This part asks at which biaxial strain in the (0001) plane the volume per atom of K5AgSe3 (P-62m) comes to 36.2 Å³, with a tolerance of 0.1 Å³. To answer this, calculations were run with PBE+D3(BJ) in CP2K. No settings other than -1.5, -0.75, 0, +0.75 and +1.5 % can be used in the calculations.

A first run is made at −1.5 %, and it gives 34.0 Å³.
At this stage the value is too low. Since stretching a crystal usually gives it more volume, the search moved to 0 %, and the calculation there gave 35.0 Å³.
From the last two runs, a straight line would reach the target near +1.80 %. Since the nearest available setting is +1.5 %, the next run uses it and gives 36.1 Å³.
The result is within the tolerance, so the search is complete after three runs.